# Finding the pressure that gives ZnPbTeS (P4/mmm) the wanted density

We looked for the pressure at which the density of ZnPbTeS (P4/mmm) comes to 7.14 g/cm³, give or take 0.01 g/cm³. All runs were done with r2SCAN in GPAW 26.7.0. The available runs cover 0, 0.5, 1 and 1.5 GPa, and nothing in between or beyond.

The search begins at 0.5 GPa, with a result of 7.08 g/cm³. So far the result is too low. We know that pressure raises the density, so the search moves to 1.5 GPa. That run gives 7.21 g/cm³.

A straight line through the last two runs reaches the target at about 0.96 GPa. The nearest available setting is 1 GPa, which gives 7.14 g/cm³. This lands within the tolerance around the target of 7.14 g/cm³, so no further runs are needed.